Among 12 crystals that contain nickel, which one has a volume per atom of 11.95 Å³ (within 0.20 Å³)? We compute candidates singly with MACE-MPA-0 in MACE.

For each candidate, the mean atomic mass is already known:

\begin{tabular}{lrr}
\hline
candidate & structure & mean atomic mass (u) \\
\hline
FeNiC2O6 & R-3 & 23.46 \\
ScNiAs & half-Heusler & 59.52 \\
Al5CoNi4 & Cmmm & 42.86 \\
NiPbC & half-Heusler & 92.63 \\
NiPtW2 & C2/m & 155.36 \\
Zn5Cd2Ni5 & P-3m1 & 70.43 \\
Ti5NiPd2Si8 & Pm & 45.97 \\
Al3In3Ni4 & P2/m & 66.02 \\
Al3NiCuRh & Amm2 & 51.02 \\
Co2Ni4Pd & R-3m & 65.58 \\
Co2NiRuSi8 & Pmm2 & 41.86 \\
NiSn2 & P-3m1 & 98.70 \\
\hline
\end{tabular}

Earlier results for crystals that contain nickel show that those with a higher mean atomic mass mostly have a larger volume per atom. We use this to guide the choice.

The first candidate is NiPbC, and its volume per atom comes out as 15.76 Å³. The value lies above the target, so the next candidate has a lower mean atomic mass: Al5CoNi4 at 42.86 u, giving 11.93 Å³. This meets the target 11.95 Å³, so this crystal is the one we look for. The search ends after two runs.